At which strain along [11-20] under uniaxial stress does the volume per atom of CsRbHfF6 (P3m1) reach 20.03 Å³, within 0.01 Å³? This is determined by calculations with MACE-MPA-0 in MACE. No settings other than 0, +1, +2 and +3 % were considered in the calculations.

First, a run at 0 % is performed, giving 19.95 Å³. The next run used +2 %, which gave 20.12 Å³. This setting was chosen on the side indicated by physics, since stretching a crystal usually gives it more volume and the preceding value was too low. A linear estimate through the last two results gives about +0.9 %. The closest available setting, +1 %, is used next and yields 20.03 Å³. This value lies within the tolerance, so the search was concluded after three runs.

The following table lists every run described above, in the order of execution.

```
strain (%)  volume per atom (Å³)
0                          19.95
2                          20.12
1                          20.03
```